### Crystals of space group Cc: search for a crystal with the required minimum direct gap

Calculations with PBEsol in VASP were run one candidate at a time to find which of 15 crystals of space group Cc gives a minimum direct gap of 0.9 eV within 0.1 eV. Values of formation energy for all candidates, taken from previous calculations, were as follows.

```
candidate	formation energy (eV/atom)
Si3Ge2SnN8	-0.633
ScAgSeS	-1.013
Ga3As2P	-0.341
GaAl3N4	-1.293
Al2Se3	-0.806
BaGa2O4	-2.287
BiSbSe3	-0.232
LiAgCO3	-1.350
Cd4SiS6	-0.646
SiCO4	-1.901
HfSiN2O	-1.949
Al3GaP4	-0.530
VPO5	-2.336
SiGe5P8	0.119
BiSbS3	-0.256
```

For crystals of space group Cc, earlier results indicated that the minimum direct gap was mostly smaller where the formation energy was higher. The search made use of this.

1. The initial candidate, BaGa2O4, yielded a minimum direct gap of 3.0 eV.
2. Too high. The next candidate, GaAl3N4, had a higher formation energy (-1.293 eV/atom) and gave 3.2 eV.
3. Against expectation from the formation energy, the result for GaAl3N4 moved away from the target. The search was continued. To bring the value down, a higher formation energy was needed. BiSbSe3, at -0.232 eV/atom, was calculated and returned 0.6 eV.
4. By linear estimate, the target corresponded to a formation energy of about -0.354 eV/atom. Ga3As2P was the closest remaining match at -0.341 eV/atom and gave 0.9 eV.

The requirement was met, and no further crystals were examined.